Here the aim is to find, among 10 crystals of space group C2 that contain phosphorus, one with a formation energy of -0.847 eV/atom, within 0.070 eV/atom. The calculations use PBEsol in VASP 6.6.1 and cover one candidate at a time. The following table collects known values. It lists the volume per atom of each candidate, as found in earlier calculations.

| candidate | volume per atom (Å³) |
|---|---|
| Nb3AsP2 | 16.1 |
| AuBiP2O7 | 14.1 |
| NbCrP8 | 15.7 |
| AuAsP2O7 | 12.7 |
| Cu4SiSn3P8 | 19.9 |
| Hg2GeSnAs2P2 | 25.1 |
| AuSbP2O7 | 13.5 |
| CdHgAs2P2 | 23.3 |
| Cd2AsP3 | 22.4 |
| Nb6As5P | 16.9 |

Earlier work on crystals of space group C2 that contain phosphorus gives a rule. A larger volume per atom mostly means a higher formation energy. The search follows this rule.

The first calculation is for AuSbP2O7. Its formation energy is -1.621 eV/atom. This lies below the target. A crystal with a larger volume per atom is tried next: Nb6As5P, at 16.9 Å³. The result is -0.805 eV/atom. So this crystal meets the target of -0.847 eV/atom. The search stops.